## Finding the biaxial strain in the (0001) plane that gives NiPtTe2 (R3m) a target Fermi velocity

This search looks for the biaxial strain in the (0001) plane that brings the Fermi velocity of NiPtTe2 (R3m) to 6.57 ×10⁵ m/s within 0.01 ×10⁵ m/s, using SIESTA with LDA. The settings available for a run are 0, +0.75, +1.5 and +2.25 %, and nothing in between.

We start at +0.75 % and get 6.49 ×10⁵ m/s. This is too low. To find out which way the value moves, we make a second run at +1.5 % and get 6.40 ×10⁵ m/s.

Going by a straight line through the two latest results, the target should be at roughly +0.08 %. So we take 0 %, the nearest available, and obtain 6.57 ×10⁵ m/s. That is close enough to 6.57 ×10⁵ m/s, and the search ends after three runs.